Goal: among 12 films that contain oxygen, find one with an electron affinity of 3.09 eV, within 0.10 eV. Electron affinity is calculated one candidate at a time with LDA in VASP 6.6.1. The crystal structures used here had been relaxed with PBEsol. For each candidate, band gap is already known from earlier calculations:

| candidate | crystal structure | film | band gap (eV) |
|---|---|---|---|
| Si3SO5(110) | – | 11 Å, S at the surface | 2.841 |
| LiNbO3(0001) | R-3 | 14.2 Å | 3.934 |
| Bi2SeO2(101) | I4/mmm | 11.1 Å | 1.270 |
| Cd2SnO4(010) | Pbam | 5.0 Å | 0.899 |
| Ag2O(111) | Pn-3m | 10.9 Å | 0.393 |
| Si2N2O(010) | Cmc2_1 | 11.0 Å | 3.071 |
| LaAgSO(100) | P4/nmm | 8.1 Å | 1.167 |
| LiBiO3(11-20) | R-3c | 10.8 Å | 0.165 |
| NaVO3(001) | C2/c | 11.1 Å | 2.896 |
| Ba2ZrO4(001) | I4/mmm | 20.2 Å | 2.940 |
| ZrTiO4(100) | C2/m | 12.1 Å | 2.992 |
| SnO2(100) | P4_2/mnm | 9.5 Å | 1.548 |

Among films that contain oxygen, earlier results link a larger band gap to a smaller electron affinity in most cases. The search uses this to pick the next candidate. The first crystal calculated is Bi2SeO2(101), with an electron affinity of 3.57 eV. The result is above target, so SnO2(100), with a larger band gap of 1.548 eV, is next. It gives 6.82 eV. SnO2(100) moves away from the target despite its band gap. The rule of thumb is only rough. Result too high. Next candidate Si2N2O(010), band gap 3.071 eV, larger than before. Result 3.79 eV. Result too high. Next candidate LiNbO3(0001), band gap 3.934 eV, larger than before. Result 3.12 eV. That matches the target of 3.09 eV, so this crystal is the answer. Search closed after four runs.